**Locating the biaxial strain in the (100) plane that gives Ca2GeO4 (I4/mmm) a chosen minimum direct gap**

Target: a minimum direct gap of 4.19 eV for Ca2GeO4 (I4/mmm), within 0.02 eV. The setting varied is biaxial strain in the (100) plane, and each run uses r2SCAN in VASP. No settings other than -0.75, 0, +0.75 and +1.5 % are available for calculation.

A first run at +0.75 % yields 4.31 eV.

This is too high, and one run does not show which way to move, so a second run is made at +1.5 %. It gives 4.18 eV.

That meets the target of 4.19 eV within the tolerance, and the search stops after two runs.